One by one, 17 crystals of two elements are calculated with mBJ in VASP 6.6.1, with the goal of finding a band gap of 2.334 eV within 0.300 eV. All calculations start from crystal structures that were first relaxed with r2SCAN. The known mean atomic mass of each candidate is shown below.

| candidate | structure | mean atomic mass (u) |
|---|---|---|
| WO3 | P-42_1m | 58.0 |
| CaH2 | Pnma | 14.0 |
| ZnS | R3m | 48.7 |
| InS | I4/mcm | 73.4 |
| SnS | Cmcm | 75.4 |
| AlP | wurtzite | 29.0 |
| K2Te | antifluorite | 68.6 |
| ZrO2 | Pnma | 41.1 |
| PbO2 | Pa-3 | 79.7 |
| ZnS | P3m1 | 48.7 |
| NbN | I4_1md | 53.5 |
| Al2O3 | R-3c | 20.4 |
| SiO2 | P4_12_12 | 20.0 |
| Si5Sn | P2_1/m | 43.2 |
| NbP | I4_1md | 61.9 |
| HfO2 | P4_2/nmc | 70.2 |
| InI | Cmcm | 120.9 |

For crystals of two elements, earlier results indicate that the band gap is mostly smaller where the mean atomic mass is higher. This relation helps in choosing which candidate to try.

The search starts with PbO2, whose band gap is found to be 0.000 eV. As the value is too low, the next candidate should have a lower mean atomic mass. For WO3, with 58.0 u, the calculation gives 2.301 eV. That crystal meets the target within the tolerance, so the search concludes here, having taken two runs.